# Searching among films with (10-10) faces for a crystal with a chosen ionisation energy

Among 11 films with (10-10) faces, one with an ionisation energy of 5.241 eV within 0.100 eV is sought. The calculations use r2SCAN in the unnamed plane-wave code, one candidate at a time.

Earlier calculations already provide band gap for all candidates, summarised in this table.

```
candidate             crystal structure                    film  band gap (eV)
SrCa2F6(10-10)                    P-3m1                   6.8 Å           6.74
MgZnSe2(10-10)                     R-3m                   5.5 Å           1.31
ZnS(10-10)                       P6_3mc                  11.1 Å           1.46
GaP(10-10)                     wurtzite                  16.6 Å           1.64
Mg2TeSe(10-10)                        –  7 Å, Se at the surface           2.15
Zn2CdHg3Se3S3(10-10)               P31m                  12.4 Å           1.33
AlAs(10-10)                    wurtzite                  13.9 Å           1.84
Mg3N2(10-10)                   P6_3/mmc                   9.0 Å           0.63
CdSe(10-10)                    wurtzite                  15.2 Å           1.45
Ge3Sn(10-10)                      P-3m1        14.4 Å, H-capped           0.37
K2TiF6(10-10)                     P-3m1                   4.9 Å           5.39
```

The choice of candidates draws on earlier results for films with (10-10) faces, in which those with a larger band gap mostly show a higher ionisation energy.

Starting with CdSe(10-10), the calculation gives 5.962 eV. Since the result is above the target, Ge3Sn(10-10) is chosen next for its smaller band gap of 0.37 eV. Its result is 4.314 eV. Next, MgZnSe2(10-10) is chosen, since its band gap of 1.31 eV lies nearest to the 0.98 eV given by a straight line through the last two results. It gives 5.229 eV. This crystal is the one that was looked for, and the search ends here.